### Finding the thickness of a film with (100) faces at which Ag2HgSiTe4 (I-42m) reaches a target mean nearest-neighbour distance

The goal is a mean nearest-neighbour distance of 2.606 Å for Ag2HgSiTe4 (I-42m), within 0.001 Å, by adjusting the thickness of a film with (100) faces. The runs below were done with PET-MAD-S 1.6 in UPET. Only the following settings can be run: 6.3, 9.4, 12.6 and 15.7 Å.

A first run at 6.3 Å comes out at 2.572 Å.

The first run used a setting at one end of the range, and its value came out too low. That leaves only the settings on one side, so the next run uses 9.4 Å. It gives 2.606 Å. That falls within the tolerance around the target, which ends the search.